Task: find the biaxial strain in the (10-10) plane at which the volume per atom of Ca2TeSe (R-3m) reaches 28.751 Å³, within 0.060 Å³. Calculations with PBE in VASP answer this. Runs are possible only at -3, -2, -1 and 0 %.

A first calculation at 0 % returns 29.532 Å³. Current value: too high. It is known that stretching a crystal usually gives it more volume. Accordingly, -1 % comes next and gives 29.145 Å³. Drawing a straight line through the last two results puts the target at about -2.0 %. The run at -2 %, the nearest setting, gives 28.760 Å³. This lies within the tolerance. Done in three runs.